Dependence of the lattice parameter c of K2BrCl (P4/mmm) on pressure

For K2BrCl (P4/mmm), the pressure yielding a lattice parameter c of 6.5430 Å to within 0.0200 Å is sought. PBE calculations with VASP are used for this purpose. Only the settings 0, 1.5, 3 and 4.5 GPa were accessible to the calculations.

The first run, at 3 GPa, gives 6.2502 Å. The value obtained so far was too low. Since pressure usually shortens the lattice parameters, the search was moved to 0 GPa, where 6.5564 Å was obtained. The result falls within the tolerance, and the search was terminated at this point. Interpolation between the runs places a value of exactly 6.5430 Å at about 0.13 GPa.